## On the share of S replaced by O required for a given mean nearest-neighbour distance of ZnS (zinc blende)

For ZnS (zinc blende), the share of S replaced by O is sought at which the mean nearest-neighbour distance comes to 2.018 Å, within 0.020 Å. Each run is a calculation with LDA in CP2K. The set of settings at which calculations were possible is limited to 0, 25, 50, 75 and 100 %.

A first run is made at 25 %, giving 2.120 Å.

The result exceeds the target, but one run alone does not show which way to move. A second run at 0 % gives 2.299 Å.

A linear estimate from the last two runs places the target near 39 %. The closest setting that can be used is 50 %, and there the value is 2.072 Å.

The value approached the target without reaching it, so the setting is taken further, to 75 %, where the result is 2.016 Å.

The target is thus reached within the tolerance, and the search ends here.